Calculations with PET-OMat-S, run in UPET, can tell us at which share of Sc replaced by Mn the lattice parameter a of BaSc4Si3 (P4/mmm) comes to 4.574 Å, within a tolerance of 0.004 Å. The calculations can only be carried out at a fixed set of settings, namely 0, 6.25, 12.5 and 25 %.

At 0 %, the starting point, the result is 4.592 Å. The first run already used a setting at one end of the available range, and its result came out too high. That leaves only settings on one side to try, so the next run uses 12.5 %. It gives 4.558 Å. A straight line through the last two runs reaches the target at about 6.6 %. The nearest available setting is 6.25 %, which gives 4.575 Å. This is close enough to the target of 4.574 Å, so the search stops after three runs.